Among 12 crystals of space group R32, we look for one whose minimum direct gap comes to 5.74 eV, with a tolerance of 0.20 eV. We compute the minimum direct gap candidate by candidate, using G0W0@PBE in VASP. Before these calculations, we relax the crystal structures with PBEsol. Each candidate comes with a known mean atomic mass, listed in the table below.

| candidate | mean atomic mass (u) |
|---|---|
| LaScAl2O6 | 33.38 |
| ScGaO3 | 32.54 |
| NaLiBi2O6 | 54.39 |
| KLiBi2O6 | 56.00 |
| AlGaO3 | 28.94 |
| YScO3 | 36.37 |
| YInO3 | 50.34 |
| AlInO3 | 37.96 |
| ScAlO3 | 23.99 |
| Ta2CuAgO6 | 62.93 |
| YAlO3 | 32.78 |
| GaInO3 | 46.51 |

To choose the next candidate, I rely on earlier results for crystals of space group R32: those with a higher mean atomic mass mostly have a smaller minimum direct gap.

For the first candidate, Ta2CuAgO6, we obtain 1.52 eV.

This is below the target, so we pick a crystal with a lower mean atomic mass next: AlInO3, with a mean atomic mass of 37.96 u. It gives 4.59 eV.

A straight line through the last two results places the target at a mean atomic mass of about 28.61 u. Of the remaining candidates, AlGaO3 comes closest (28.94 u), and it gives 6.48 eV.

From a linear estimate based on the last two results, we expect the target near a mean atomic mass of 32.47 u. The nearest remaining candidate is ScGaO3, at 32.54 u, which yields 5.74 eV.

This matches 5.74 eV within the tolerance, so the search ends here after four runs.